## Target volume per atom of MgZn4Cd3O8 (Pm): scan over strain along [001] under uniaxial stress

The volume per atom of MgZn4Cd3O8 (Pm) was to be brought to 14.08 Å³, within 0.01 Å³, by choice of the strain along [001] under uniaxial stress. The runs used MACE-MPA-0 in MACE 0.3.16. No runs were possible between or beyond the listed settings, which were 0, +0.75, +1.5 and +2.25 %.

The search began at 0 %, which gave 13.99 Å³. The next setting, +1.5 %, was chosen on the side indicated by the fact that stretching a crystal usually gives it more volume, as the value so far was too low. It gave 14.05 Å³.

A linear estimate from the last two runs put the target at about +2.25 %. The run was made at +2.25 %, the nearest available, and gave 14.08 Å³. This was within the tolerance, and the search ended after three runs.